How to find the volume per atom that gives Sr2C (antifluorite) a wanted pressure

At which volume per atom does the pressure of Sr2C (antifluorite) reach 0.0 GPa, within 0.1 GPa? We answer this with calculations using PBE in the unnamed plane-wave code. Runs are available at 24.752, 25.292, 25.517, 26.283 and 27.048 Å³ and at no other settings.

The first run, at 25.292 Å³, gives 0.3 GPa. It helps to recall that a smaller volume means a higher pressure. With the value too high, this points us toward 26.283 Å³, which gives -0.9 GPa.

A linear estimate from the last two runs points to about 25.54 Å³. The nearest setting available is 25.517 Å³, and there the result is 0.0 GPa. We are now close enough to the target of 0.0 GPa, and the search is complete after three runs.